**Finding the strain along [001] under uniaxial stress that gives LuYSi2O7 (C2) a chosen minimum direct gap**

The question here is at which strain along [001] under uniaxial stress the minimum direct gap of LuYSi2O7 (C2) reaches 5.35 eV, to within 0.01 eV. We answer it with r2SCAN calculations in GPAW 26.7.0. The runs are restricted to -1.6, -0.8, 0, +0.8 and +1.6 %. No other settings can be used.

A first calculation at +0.8 % yields 5.42 eV. The value is too high, but one run alone does not tell us which way to move. A second run at 0 % gives 5.39 eV.

Drawing a straight line through the last two results puts the target at roughly −1.07 %. We therefore run at −0.8 %, the closest setting available, and get 5.35 eV. That is close enough to the target of 5.35 eV, and the search stops after three runs.